### Finding the biaxial strain in the (001) plane that gives MgS (rock salt) the birefringence we want

At which biaxial strain in the (001) plane does MgS (rock salt) reach a birefringence of 0.013, within 0.002? I worked this out with PBEsol calculations in VASP 6.6.1. Only -2, -1, 0, +1 and +2 % are available as settings for these runs.

At -2 %, the first result was 0.019.

After the first result came back too high at an end of the range, the search could only go one way. -1 % was next in line and returned 0.009. Neither of the adjacent settings -2 % and -1 % gets within the tolerance, although 0.013 lies between what they give. The best of them is -1 %, with 0.009. By linear interpolation the target would be reached at about -1.4 %, which is not one of the available settings.